# A wanted Debye temperature among crystals of space group P-3m1

I look for a Debye temperature of 731.4 K, within 10.0 K, among 9 crystals of space group P-3m1. Each candidate is calculated separately with PET-OMat-S in UPET. The mean atomic mass of each candidate is already known:

\begin{tabular}{lr}
\hline
candidate & mean atomic mass (u) \\
\hline
TiAl2Ru3 & 67.51 \\
Cu2AuBi3 & 158.50 \\
BaSrLi2Bi2 & 109.46 \\
MnNiP2 & 43.89 \\
PtRu4 & 119.87 \\
Zr2MoN3 & 53.40 \\
Co6AgIr & 81.71 \\
NiAuSb2 & 124.80 \\
Ti4NbCrN6 & 35.03 \\
\hline
\end{tabular}

Among crystals of space group P-3m1, a higher mean atomic mass has mostly gone with a lower Debye temperature in earlier results. This guides my choice. First candidate: BaSrLi2Bi2. Result: 189.3 K. Below target. The next choice is Ti4NbCrN6, with a lower mean atomic mass of 35.03 u, giving 736.8 K. This is the crystal I was looking for.